The aim is the biaxial strain in the (001) plane that brings the mean nearest-neighbour distance of Mg3ZnO4 (I4/mmm) to 2.085 Å, within 0.002 Å. Calculations with rigid-ion Morse in LAMMPS 22 Jul 2025 answer this. Calculations are available only at 0, +1.2, +2.4 and +3.6 %.

Starting at 0 %, the result is 2.100 Å. With the first run at an end of the range and its value too high, the remaining candidates all lie on one side. +1.2 % comes next and yields 2.086 Å. This meets the target within tolerance, which ends the search.